**Searching crystals that contain boron for a target minimum optical phonon frequency**

Here 9 crystals that contain boron are searched for a minimum optical phonon frequency of 98 cm⁻¹, within 3 cm⁻¹, with one candidate at a time calculated by r2SCAN in the unnamed code.

Values of the volume per atom for all candidates are available from earlier calculations and appear below.

```
candidate  structure  volume per atom (Å³)
Mg2Ni3B         R-3m                 11.50
AlBAs2           R3m                 18.29
In3BN4         P-43m                 12.50
Ga3InBAs5        R3m                 22.06
AlBP2          P-4m2                 15.89
GaCu2BSe4        I-4                 19.29
ThMoB4          Cmmm                 11.38
AlInBP3           Cm                 18.67
AlGaBN3         P3m1                  9.27
```

The choice is guided by earlier results for crystals that contain boron: in these, a larger volume per atom mostly comes with a lower minimum optical phonon frequency.

1. First comes Ga3InBAs5, with a minimum optical phonon frequency of 40 cm⁻¹.
2. That is too low, so a crystal with a smaller volume per atom comes next: AlBP2, whose volume per atom is 15.89 Å³. It gives 203 cm⁻¹.
3. A straight line through the last two results puts the target at a volume per atom of about 19.86 Å³. Of those left, GaCu2BSe4 comes nearest (19.29 Å³), and it gives 68 cm⁻¹.
4. Linear estimation from the last two results suggests a volume per atom of about 18.53 Å³. Nearest among those left is AlInBP3, with 18.67 Å³, which gives 99 cm⁻¹.

The crystal thus meets the target within the tolerance, and the search ended.